The question addressed here was at which pressure the minimum optical phonon frequency of HfAu2 (I4/mmm) would equal 100.8 cm⁻¹ to within 0.9 cm⁻¹. It was answered with MACE-MPA-0 calculations in MACE. The grid of settings comprised 0, 2, 4 and 8 GPa only.

Starting at 0 GPa, we obtained 96.2 cm⁻¹.

A value that was too low came from the first run, which used an extreme setting. The remaining settings all lay on one side, so 2 GPa was taken next, with a result of 100.4 cm⁻¹.

The target was met at 2 GPa, where the calculation gave 100.4 cm⁻¹.